# Searching among crystals of space group Cm for a wanted band gap

There are 10 crystals of space group Cm to choose from. The target is a band gap of 2.10 eV, with a tolerance of 0.05 eV. The candidates are calculated one after another with HSE06 in VASP 6.6.1. These calculations start from structures that had already been relaxed with PBE.

The mean atomic mass is already known for every candidate. It is listed in the table below.

| candidate | mean atomic mass (u) |
|---|---|
| MgZnCd2Te4 | 103.11 |
| Ga2AsP | 61.34 |
| In2AsP | 83.88 |
| Na2Bi2TeS3 | 85.97 |
| Mn2PI | 66.94 |
| La4TeS3O4 | 70.28 |
| Al2AsP | 39.96 |
| Ga5InSb3P3 | 76.80 |
| YScAlInN4 | 41.46 |
| Al6SbAs4P | 51.19 |

Among crystals of space group Cm, a higher mean atomic mass mostly goes with a smaller band gap. This is known from earlier results. It helps us choose the next candidate.

The first candidate is In2AsP. Its band gap comes out as 0.60 eV. This is too low. The next choice is Al2AsP, which has a lower mean atomic mass of 39.96 u. Its result is 2.09 eV. Al2AsP gives 2.09 eV, which is close enough to 2.10 eV. The whole search used two runs.